You want to know which of 8 films that contain palladium comes to a net spin moment per atom of 0.549 μB, give or take 0.030 μB. I work through them one at a time with LDA in SIESTA 5.4.2.

From earlier calculations, the candidates have the following values of density of states near the Fermi level.

```
candidate      crystal structure                     film  DOS within 0.2 eV of the Fermi level (states/eV per atom)
Ni3PdPt(100)                   –   8 Å, Pd at the surface                                                        1.6
CoNi2Pd3(100)               C2/m                   12.8 Å                                                        1.3
FeNiPd(010)                 Imm2                    8.8 Å                                                        1.1
MnPdGe(10-10)              P-62m                   16.0 Å                                                        0.4
CoNiPd2(110)                Pmmm                    8.5 Å                                                        1.4
Fe2PdPt(110)                Pmmm                    4.3 Å                                                        0.9
Co3Pd2(0001)                   –  10 Å, Pd at the surface                                                        1.1
NiPd(10-10)                 R-3m                    5.3 Å                                                        1.7
```

I let earlier results for films that contain palladium guide the choice. In those, the net spin moment per atom is mostly smaller where the density of states near the Fermi level is higher.

The first candidate is Co3Pd2(0001), with a net spin moment per atom of 1.069 μB.

The value is too high. Next is NiPd(10-10), with a higher density of states near the Fermi level of 1.7 states/eV per atom, and it gives 0.552 μB.

That is within the tolerance, so this is the crystal the search was for.